### Which value of the biaxial strain in the (0001) plane brings La2O3 (P-3m1) to the wanted mean nearest-neighbour distance

The question was what biaxial strain in the (0001) plane brings the mean nearest-neighbour distance of La2O3 (P-3m1) to 2.406 Å, give or take 0.002 Å. I searched for the answer with PBEsol in Quantum ESPRESSO 7.5. The settings available to me are -3, -2, -1 and 0 %, and nothing in between.

My first run, at 0 %, gave 2.421 Å.
The last result was too high, and since stretching a crystal usually moves its atoms apart, -1 % was the sensible next setting. That run gave 2.406 Å.
This is close enough to 2.406 Å, and the search ended with that run.